### Searching films with (0001) faces that contain phosphorus for a given electron affinity

The aim is to find, among 9 films with (0001) faces that contain phosphorus, one with an electron affinity of 3.478 eV, within 0.100 eV. Candidates are calculated one by one with PBE in VASP 6.6.1. Each candidate's mean nearest-neighbour distance is already known from earlier calculations, as listed below.

```
candidate,crystal structure,film,mean nearest-neighbour distance (Å)
Li2AgP(0001),P6_3/mmc,7.7 Å,2.52
Na3P(0001),P6_3/mmc,4.4 Å,2.89
SrMgCdP2(0001),–,"15 Å, Mg at the surface",2.73
GaP(0001),R-3m,6.4 Å,2.28
Ge15P2N18(0001),–,"8 Å, P at the surface",1.84
B6P(0001),R-3m,7.9 Å,1.73
SrZnCdP2(0001),–,"15 Å, Zn at the surface",2.71
SrCdPbP2(0001),–,"15 Å, Pb at the surface",2.84
K3P(0001),P6_3/mmc,20.3 Å,3.34
```

Earlier results for films with (0001) faces that contain phosphorus show that those with a larger mean nearest-neighbour distance mostly have a smaller electron affinity. This guides the choice of candidate.

The search starts with Li2AgP(0001), which gives 1.971 eV. Too low. Next comes Ge15P2N18(0001), with a smaller mean nearest-neighbour distance of 1.84 Å. Result: 4.769 eV. A linear estimate from the last two results gives a mean nearest-neighbour distance of about 2.15 Å. The closest remaining candidate is GaP(0001), with 2.28 Å. It gives 3.217 eV. The search ends here without a match. Going by the results so far and the search rule, the wanted crystal should have a mean nearest-neighbour distance between 1.84 Å and 2.28 Å. None of the untried candidates falls in that range. The closest result was that of GaP(0001), at 3.217 eV.